# Matching the volume per atom of Sr2HfSnO6 (P4/m) to a goal through the biaxial strain in the (001) plane

We want to find the biaxial strain in the (001) plane at which Sr2HfSnO6 (P4/m) has a volume per atom of 13.552 Å³, give or take 0.030 Å³. To find it, we run MACE-MPA-0+D3(BJ) calculations in MACE. The available settings are limited to -1, 0, +1 and +2 %.

The first run, at +2 %, gives 13.958 Å³.

Our current value is too high, and stretching a crystal usually gives it more volume. The search therefore moves to 0 %, which gives 13.559 Å³. This is close enough to the target, and no further runs are needed.